# A search among crystals that contain germanium for a chosen minimum direct gap

The task: among 13 crystals that contain germanium, find one with a minimum direct gap of 2.0 eV, within 0.2 eV. Each candidate is calculated in turn with PBE0 in PySCF 2.15.1. All structures come from an earlier relaxation with r2SCAN.

The mean atomic mass of each candidate is already known:

```
candidate                 mean atomic mass (u)
Ge3SnS4 (C2/m)                            58.1
KGeI3 (cubic perovskite)                  98.5
GeCO4 (F-43m)                             24.8
Si3Ge4Sn (Pmm2)                           61.7
SiGe (P-6m2)                              50.4
Si7Ge (Amm2)                              33.7
SiGeO4 (F-43m)                            27.5
SiGeO4 (Cmmm)                             27.5
Si7Ge (P-43m)                             33.7
SiGe2Sn (Cm)                              73.0
SiGe3 (P-6m2)                             61.5
TiGeO4 (F-43m)                            30.7
SiGe3 (P3m1)                              61.5
```

The choice is guided by earlier results. In crystals that contain germanium, a higher mean atomic mass mostly comes with a smaller minimum direct gap. First up: SiGeO4 (Cmmm), with a minimum direct gap of 5.7 eV. Too high. We move to a higher mean atomic mass and pick SiGe3 (P-6m2) (61.5 u). The result is 1.4 eV. By a straight line through the last two points, the target needs a mean atomic mass near 56.8 u. Ge3SnS4 is closest, at 58.1 u, and gives 0.2 eV. Ge3SnS4 did not follow the trend. Its result lies further from the target. Clearly mean atomic mass is only part of the picture. The search goes on. Being below the target, this pointed towards a lower mean atomic mass, so I took Si7Ge (Amm2) next, with a mean atomic mass of 33.7 u, and got 2.1 eV. It meets the tolerance. This crystal is the answer, found after four runs.